Among 10 crystals of three elements, we look for one with a band gap of 9.4 eV, within 0.3 eV. Each candidate is calculated in turn with B3LYP in the unnamed code.

Each candidate's mean atomic mass is already available, as listed here.

```
candidate         structure  mean atomic mass (u)
ZnAl2O4              spinel                 26.19
SrMgF4               Cmc2_1                 31.32
TlCdF3     cubic perovskite                 74.76
BaSnO3     cubic perovskite                 60.81
RbZnF3     cubic perovskite                 41.57
CsCaF3     cubic perovskite                 46.00
CsCdF3     cubic perovskite                 60.46
Cs2HfI6               Fm-3m                133.97
CsPbBr3    cubic perovskite                115.96
CsPbCl3    cubic perovskite                 89.29
```

For crystals of three elements, previous calculations show a trend: as the mean atomic mass rises, the band gap mostly falls. A higher mean atomic mass therefore suggests a smaller band gap. Starting with CsPbBr3, we obtain a band gap of 2.6 eV. Too low. The next candidate should have a lower mean atomic mass, so we take SrMgF4 (31.32 u). Its result is 9.3 eV. Its value matches the target of 9.4 eV within the tolerance, so this is the crystal the search looked for.